### Finding a target band gap in crystals that contain gallium

Goal: among 9 crystals that contain gallium, find one whose band gap is 1.488 eV within 0.070 eV. Calculations use PBE in Quantum ESPRESSO, one crystal at a time.

For each candidate, the volume per atom is known from earlier calculations:

\begin{tabular}{lrr}
\hline
candidate & structure & volume per atom (Å³) \\
\hline
Sc3GaIn2N6 & P31m & 14.4 \\
Ga2CdTe4 & I-4 & 33.5 \\
Sc2AlGa & Cmmm & 19.1 \\
YGaN2 & I4\_1/amd & 12.7 \\
AlGa2InP4 & I-42m & 22.2 \\
Y3Al3Ga2N8 & P3m1 & 13.7 \\
GaAlN2 & P-4m2 & 11.2 \\
AlGaCu2O4 & P-3m1 & 10.8 \\
GaIn2As3 & Cm & 27.6 \\
\hline
\end{tabular}

Earlier results for crystals that contain gallium show that a larger volume per atom mostly goes with a smaller band gap. This guides the choice. We calculate GaIn2As3 first and get 0.000 eV. Below target. YGaN2 has a smaller volume per atom, 12.7 Å³, and gives 1.661 eV. Fitting a straight line to the last two results points to about 14.3 Å³ in volume per atom. Among those left, Sc3GaIn2N6 is nearest with 14.4 Å³. Its result is 1.525 eV. That matches 1.488 eV. The search ends after three runs.